The aim is to find the strain along the line at right angles to a shortest lattice vector under uniaxial stress at which CrSBr (single layer) has a band gap of 1.53 eV, to within 0.01 eV. Calculations use MS2 in GPAW. Structures were taken from an earlier relaxation with r2SCAN. The choice of setting is limited to -2.4, -1.2, 0, +1.2 and +2.4 %.

The search begins at +2.4 %, which gives 1.45 eV. The search started at an end of the range. That result is too low. The remaining settings all lie on one side. We run 0 % next and obtain 1.55 eV.

The target lies between the results at 0 % and +2.4 %. The next run is at +1.2 %, between the two. It gives 1.50 eV. The results for 0 % and +1.2 % lie on either side of 1.53 eV. The two settings are neighbours, and both results miss the tolerance. 0 % is the closest, with 1.55 eV. A straight line between the results reaches the target at roughly +0.5 %.